### The biaxial strain in the (110) plane at which TiCu (P4/nmm) reaches a chosen Fermi velocity

We look for the biaxial strain in the (110) plane that brings the Fermi velocity of TiCu (P4/nmm) to 3.802 ×10⁵ m/s, allowing a deviation of 0.004 ×10⁵ m/s. The runs are optB88-vdW calculations carried out in VASP. Calculations are available only at -3, -1.5, 0, +1.5 and +3 %, so the answer has to be chosen from among these settings.

The search opens with a run at 0 %, which gives 3.859 ×10⁵ m/s. That lies above the target. To learn which way to move, we add a run at +1.5 %, which gives 3.804 ×10⁵ m/s. This is within the tolerance, so the search ends here after two runs.